Finding a crystal of the desired band gap among crystals with the rock-salt structure

In this section, 10 crystals with the rock-salt structure were searched for one with a band gap of 3.378 eV to within 0.200 eV. The runs were made one after another with N12 in VASP.

Values of the volume per atom, known for each candidate from earlier work, are given in the table below.

| candidate | volume per atom (Å³) |
|---|---|
| PbSe | 29.0 |
| CaO | 13.4 |
| GaN | 9.2 |
| SrO | 16.8 |
| BeO | 5.8 |
| PbTe | 34.1 |
| BaO | 20.8 |
| PbO | 17.5 |
| AlN | 8.0 |
| TaC | 10.7 |

Among crystals with the rock-salt structure, a larger volume per atom had mostly gone with a smaller band gap in earlier results. The choice of candidates followed this trend. A first calculation, for BaO, gave a band gap of 2.154 eV. Since the result was too low, the search moved to SrO, a crystal with a smaller volume per atom of 16.8 Å³. Its value was 3.370 eV. This crystal was therefore the one sought, and the search ended after two runs.